## Locating the pressure at which MgH2 (rutile) attains a target lattice parameter a

The target is a lattice parameter a of 4.35 Å ± 0.02 Å for MgH2 (rutile). The pressure is varied and each setting is evaluated with vdW-DF-C09 in SIESTA 5.4.2. Calculations are available only at the following settings: 0, 4, 8 and 16 GPa.

At 0 GPa, the initial calculation yields 4.49 Å.

It is known that pressure usually shortens the lattice parameters. As the value so far is too high, the search moves to 4 GPa, which gives 4.36 Å.

The target of 4.35 Å is thus reached within tolerance after two runs.